Screening crystals that contain cadmium for a target value of the effective electron mass

Using r2SCAN in VASP 6.6.1, the effective electron mass is calculated for one candidate after another, in order to find which of 15 crystals that contain cadmium reaches 0.248 mₑ within 0.010 mₑ.

Earlier calculations provide the band gap for every candidate, as shown below.

```
candidate       structure  band gap (eV)
Cd3SeS2              Imm2          1.298
AlInCdO4             Imma          2.020
MgZnCd3Te4Se         C222          1.445
CdAg2SiS4           I-42m          1.400
Cd4SiGeO8            P2/m          1.381
Sr2CdSi2O7        P-42_1m          4.018
ZnCdHgTe3              Cm          0.679
CdHClO             P6_3mc          3.093
CdAg2SnS4          Pmn2_1          0.733
GaCd2CuS4           I-42m          0.984
Mg3Zn3Cd2Se8         Cmm2          2.062
Cd2AgCCl             Imma          1.379
CdSnP2              P-4m2          0.314
Mg3Zn2Cd5Se4S6         P1          1.825
Mg2In2CdSiO8           Cm          1.994
```

Earlier results for crystals that contain cadmium show that those with a larger band gap mostly have a larger effective electron mass. This guides the choice of candidates.

The first crystal calculated is CdSnP2, with a result of 0.045 mₑ. To raise the result, the search moves to a larger band gap: AlInCdO4, with 2.020 eV, gives 0.255 mₑ. The search is thus complete: this crystal meets the requirement within the tolerance.